Among 9 crystals that contain nitrogen, which one reaches an elastic constant C44 of 63.64 GPa, within 6.00 GPa? Candidates are calculated one by one with PET-OMAD-S in UPET. The table below lists the formation energy of each candidate, as known from earlier calculations.

<table>
<tr><th>candidate</th><th>formation energy (eV/atom)</th></tr>
<tr><td>InAlN2 (R-3m)</td><td>-0.49</td></tr>
<tr><td>Y3AlN4 (P3m1)</td><td>-1.47</td></tr>
<tr><td>HfMoN (I-4m2)</td><td>-0.91</td></tr>
<tr><td>Al2GaBN4 (P3m1)</td><td>-0.99</td></tr>
<tr><td>TiMoN (I-4m2)</td><td>-0.98</td></tr>
<tr><td>Zr3Sn3N8 (P-6)</td><td>-0.63</td></tr>
<tr><td>Ga4In3As5N2 (R3m)</td><td>-0.06</td></tr>
<tr><td>Sc4AlN5 (I4/mmm)</td><td>-1.89</td></tr>
<tr><td>Sc3TiN4 (Pm-3m)</td><td>-2.05</td></tr>
</table>

Among crystals that contain nitrogen, a higher formation energy mostly goes with a lower elastic constant C44, at least in earlier results. That is a useful guide here.

For Ga4In3As5N2, the first candidate, the calculation gives 16.26 GPa. That is too low, so a crystal with a lower formation energy comes next: Zr3Sn3N8, whose formation energy is -0.63 eV/atom. It gives 6.74 GPa. Here Zr3Sn3N8 breaks the rule of thumb, moving away from the target, so more than formation energy matters. Since the result is below the target, I picked Y3AlN4, with a lower formation energy of -1.47 eV/atom, and got 67.36 GPa. With that, the search is over, since this crystal meets the target within tolerance.